### Finding the biaxial strain in the (0001) plane at which Zn2AlInO5 (P6_3/mmc) reaches a given density

In this exercise we look for the biaxial strain in the (0001) plane at which Zn2AlInO5 (P6_3/mmc) has a density of 5.65 g/cm³, within 0.01 g/cm³. The calculations are done with PBEsol in the unnamed plane-wave code. In this exercise the calculations can be carried out only at the settings -1, 0, +1 and +2 %, so the answer must be chosen from among these values.

The first run, at 0 %, gives 5.72 g/cm³. At this stage the value is too high. It is known that stretching a crystal usually lowers its density, and so the setting +2 % should bring the value closer to the target. The run gives 5.60 g/cm³. If the last two results are joined by a straight line, the target falls at about +1.2 %. We calculate at +1 %, the available setting nearest to it, and get 5.66 g/cm³. This is within the tolerance of the target, so the search ends here.